The task is to find the biaxial strain in the (0001) plane that brings the mean nearest-neighbour distance of CaCd2P2 (P-3m1) to 2.658 Å within 0.004 Å. I use PET-MAD-S 1.6 in UPET for each run. For the calculations, I am limited to -2, -1, 0, +1 and +2 %.

My first calculation is at +1 %, and the result is 2.712 Å. So far the value is too high. From physics, stretching a crystal usually moves its atoms apart. I therefore continue with -1 %, and the result is 2.676 Å.

The straight line through the last two runs crosses the target at about -2.0 %. I therefore calculate at -2 %, the nearest setting, which yields 2.659 Å. I am now within the tolerance of the target and stop after three runs.